# Search among crystals that contain platinum for a chosen density

The target is a density of 16.341 g/cm³, with a tolerance of 0.400 g/cm³. The candidates are 12 crystals that contain platinum. The density comes from PET-OMAD-S calculations in UPET, one crystal at a time.

The table below gives the known mean atomic mass of every candidate.

| candidate | mean atomic mass (u) |
|---|---|
| PtIr3 (Pmmn) | 192.94 |
| ZnPtSn2 (P-3m1) | 124.47 |
| Pt6SbAs (I4mm) | 170.90 |
| Ni2Pt3 (P-3m1) | 140.53 |
| PtSO (Cmmm) | 81.05 |
| Pt3GeS4 (Pmmm) | 98.26 |
| Al2NiPt (Pmn2_1) | 76.93 |
| Pt3Sn (Cu3Au type) | 175.99 |
| Al3PtRhIr (P4mm) | 95.19 |
| SrPt2Si (P6_222) | 126.47 |
| In2Pt3 (P6_3/mmc) | 162.98 |
| Ta5Pt2W (P-4m2) | 184.84 |

Earlier results for crystals that contain platinum show that a higher mean atomic mass mostly goes with a higher density. This guides the choice of candidates.

1. The first run is for PtIr3. Its density is 22.478 g/cm³.
2. This is too high. A crystal with a lower mean atomic mass is next: Ni2Pt3, with 140.53 u. It gives 16.420 g/cm³.

That is close enough to 16.341 g/cm³. This crystal is the one looked for.